# Finding the biaxial strain in its plane that gives Bi2Sb4Te3Se6 (single layer) a chosen mean nearest-neighbour distance

For Bi2Sb4Te3Se6 (single layer), a mean nearest-neighbour distance of 2.8920 Å is targeted, with a tolerance of 0.0020 Å. The biaxial strain in its plane is varied, and each setting is calculated with PET-OMat-S in UPET 0.3.1. Only the settings -2.4, -1.2, 0, +1.2 and +2.4 % are accessible in the calculations.

The search begins at +2.4 %, which gives 2.9151 Å. The value obtained so far was too high. It is known that stretching a crystal usually moves its atoms apart. The next run therefore used +1.2 %, on the side this points to. It gave 2.9072 Å. A linear estimate from the last two results points to about -1.1 %. The run at -1.2 %, the closest available setting, gives 2.8920 Å. This result lies within the tolerance, so the search ends here.